Which crystal, of 12 crystals of two elements, reaches an effective electron mass of 0.255 mₑ, within 0.040 mₑ? Candidates are calculated singly with WC in SIESTA. The crystal structures were relaxed beforehand with r2SCAN. Earlier calculations give the band gap of each candidate:

| candidate | structure | band gap (eV) |
|---|---|---|
| Ag2S | Pn-3m | 1.68 |
| Sr3As4 | Fdd2 | 0.61 |
| SnO2 | P6_222 | 1.80 |
| TiO2 | P6_222 | 3.35 |
| Cu2S | Pn-3m | 1.53 |
| Sr2Ge | Pnma | 0.39 |
| Sr3P4 | Fdd2 | 0.81 |
| WO3 | P4/ncc | 1.01 |
| GeO2 | P6_222 | 3.10 |
| Sr2Si | Pnma | 0.33 |
| CO2 | P6_222 | 6.09 |
| Li2S | Pn-3m | 2.80 |

Earlier results for crystals of two elements show that those with a larger band gap mostly have a larger effective electron mass. This guides the choice of candidate.

1. The search starts with GeO2, which gives 0.381 mₑ.
2. That is too high, so the next candidate has a smaller band gap: SnO2, at 1.80 eV. It gives 0.337 mₑ.
3. The last result is too high. A smaller band gap points to Cu2S (1.53 eV), which gives 0.228 mₑ.

That matches 0.255 mₑ within the tolerance. The search stops after three runs.